Here the goal is a mean nearest-neighbour distance of 2.2492 Å, to within 0.0400 Å, and the candidates are 15 crystals that contain chlorine. Using PBEsol+D3(BJ) in GPAW 26.7.0, we calculate them one at a time.

Here is the known mean atomic mass for each candidate:

| candidate | structure | mean atomic mass (u) |
|---|---|---|
| NaICl2 | R-3m | 55.2 |
| MgCl2 | R-3m | 31.7 |
| Cs2AgSbCl6 | Fm-3m | 70.8 |
| LiICl2 | R-3m | 51.2 |
| CaCl2 | Pnnm | 37.0 |
| BaCl2 | Pnma | 69.4 |
| BeCl2 | CdI2 type | 26.6 |
| K2BrCl | R-3m | 48.4 |
| CsCl | rock salt | 84.2 |
| K4IBrCl2 | P2/m | 54.3 |
| Li6NCl3 | P-3m1 | 16.2 |
| SrCaAsCl | Pmmm | 59.5 |
| CsBa2PCl2 | P-6m2 | 84.9 |
| CsICl2 | R-3m | 82.7 |
| Na3ClO | Pm-3m | 24.1 |

Earlier results for crystals that contain chlorine offer a useful guide: those with a higher mean atomic mass mostly have a larger mean nearest-neighbour distance as well.

1. The search begins with NaICl2, giving 2.6920 Å.
2. That is too high, so the next pick has a lower mean atomic mass: MgCl2, at 31.7 u. It gives 2.4794 Å.
3. The result is above the target, so we turn to a crystal with a lower mean atomic mass, namely Li6NCl3 (16.2 u), which gives 2.2287 Å.

This is the crystal we were looking for.